**Search over biaxial strain in the (001) plane for a set strain normal to the plane of SiGe4Sn3 (P-43m)**

The question is which biaxial strain in the (001) plane brings the strain normal to the plane of SiGe4Sn3 (P-43m) to 1.5 %, within 0.3 %. Calculations with MACE-MPA-0 in MACE 0.3.16 answer it. The available settings are -2.4, -1.2, +1.2 and +2.4 %. No others can be run.

At -2.4 %, the first result is 3.0 %.

So far the result is too high. Since a crystal that is stretched in a plane usually gets thinner across it, the next setting is -1.2 %. It gave 1.5 %.

This meets the target of 1.5 % within the tolerance. The search stops after two runs.